## Finding the biaxial strain in the (001) plane that gives Al2O3 (C2/m) a chosen density

Our question is at what biaxial strain in the (001) plane the density of Al2O3 (C2/m) reaches 3.460 g/cm³, allowing a tolerance of 0.008 g/cm³. To answer it, we run calculations with PBE in CP2K 2026.2. Only 0, +1, +2 and +3 % are available as settings for the runs, and any answer must be chosen from among them.

A first run at +3 % gives us 3.354 g/cm³.

Since the result so far is too low and since stretching a crystal usually lowers its density, the sensible next step is +1 %. Running it gives 3.462 g/cm³.

That result is close enough to the target, 3.460 g/cm³, and the search ends after two runs.

By interpolating between our results, we find that exactly 3.460 g/cm³ corresponds to about +1.04 %.